Using MACE-MPA-0 in MACE, we calculate the defect formation energy of 12 zirconium vacancies one by one until one reaches 15.379 eV within 0.600 eV.

The table lists the outward shift of the neighbours of each candidate as obtained in earlier calculations.

| candidate | crystal structure | defect | mean outward shift of neighbours (Å) |
|---|---|---|---|
| ZrHf3O8 | P-4m2 | Zr vacancy, cell of 47 atoms | 0.2 |
| ZrP | rock salt | Zr vacancy, cell of 31 atoms | −0.1 |
| Zr2SiGeO8 | I-4 | Zr vacancy (site 2 of 2), cell of 23 atoms | 0.2 |
| Zr3CN2 | I4/mmm | Zr vacancy (next to 1 C and 5 N), cell of 29 atoms | 0.1 |
| Zr4HfN5 | I4/m | Zr vacancy, cell of 29 atoms | 0.1 |
| ZrHf3CN3 | Pmm2 | Zr vacancy, cell of 31 atoms | 0.0 |
| ZrHf3N4 | Cmmm | Zr vacancy, cell of 31 atoms | 0.0 |
| Li2ZrN2 | P-3m1 | Zr vacancy, cell of 44 atoms | 0.2 |
| ZrHf2C3 | P-3m1 | Zr vacancy, cell of 23 atoms | 0.1 |
| ZrTiN2 | R-3m | Zr vacancy, cell of 31 atoms | 0.0 |
| Zr2N | P4_2/mnm | Zr vacancy, cell of 23 atoms | 0.1 |
| ZrHfTeS3 | – | Zr vacancy, sheet, cell of 35 atoms | 0.2 |

Among zirconium vacancies, a larger outward shift of the neighbours has mostly gone with a higher defect formation energy in earlier results, and the choice follows this.

Run 1, the Zr vacancy in ZrHf2C3: 8.009 eV. This is too low, so next is a crystal with a larger outward shift of the neighbours: the Zr vacancy in ZrHf3O8, with 0.2 Å. It gives 15.562 eV. This is the crystal that was looked for, and the search ends.